**Finding a crystal with the wanted band gap among crystals that contain lead**

Among 10 crystals that contain lead, we look for one with a band gap of 2.09 eV, to within 0.09 eV. Each candidate is calculated in turn, with revTPSS in VASP 6.6.1. The geometries come from an earlier relaxation with PBE.

Each candidate's mean atomic mass is known in advance, and the table lists it.

```
candidate	structure	mean atomic mass (u)
HfTiPb2O6	Amm2	74
ZrTiPb2O6	P4/mmm	65
Pb3TeSeS	Cm	143
HfTi2Pb3O9	Pmm2	69
TiSnPb2O6	Amm2	68
SnPbSe2	R-3m	121
BaPbAsI	Pmm2	137
ZrRuPb2O6	P4/mmm	70
ZrTiPb2O6	P4mm	65
Pb5Te4S	I4/mmm	158
```

Among crystals that contain lead, a higher mean atomic mass mostly goes with a smaller band gap, according to earlier results. That helps us pick the next candidate. The first candidate, ZrTiPb2O6 (P4mm), comes out at 2.43 eV. Since the result is above the target, we pick ZrRuPb2O6, with a higher mean atomic mass of 70 u. Result: 0.00 eV. Too low, so we move to a lower mean atomic mass and try TiSnPb2O6 (68 u), which gives 2.07 eV. TiSnPb2O6 meets the target with 2.07 eV, after three runs in total.